Find the strain along [100] under uniaxial stress at which Al4GaInN6 (Cm) has a band gap of 2.442 eV, within 0.010 eV. The runs use PBE in CP2K. Before these calculations, the crystal structures were relaxed with PBEsol. Only the settings -2.25, -1.5, -0.75 and 0 % can be used for runs.

A first run at 0 % yields 2.408 eV. Too low already at the end setting: this leaves only the settings on one side. Trying -1.5 % next gives 2.510 eV. The last two runs, joined by a straight line, meet the target at about -0.50 %. At -0.75 %, the nearest setting, the result is 2.460 eV. The search ends without a match: -0.75 % and 0 % are neighbouring settings whose results bracket 2.442 eV, yet both miss the tolerance. Closest is -0.75 % (2.460 eV). Linear interpolation places 2.442 eV at about -0.49 %.